For Mg3AsP (Pmm2), the volume per atom should reach 23.0 Å³, within 0.1 Å³. The biaxial strain in the (001) plane needed is found with r2SCAN in VASP 6.6.1. Calculations are available only at 0, +1, +2 and +3 %.

The search starts at 0 %, which gives 22.8 Å³. +2 % comes next and gives 23.4 Å³. It was chosen because the value so far is too low and stretching a crystal usually gives it more volume.

Through the last two results, a straight line meets the target at about +0.7 %, so the next run is at +1 %. It gives 23.1 Å³. The result is within the tolerance, and no further run is needed.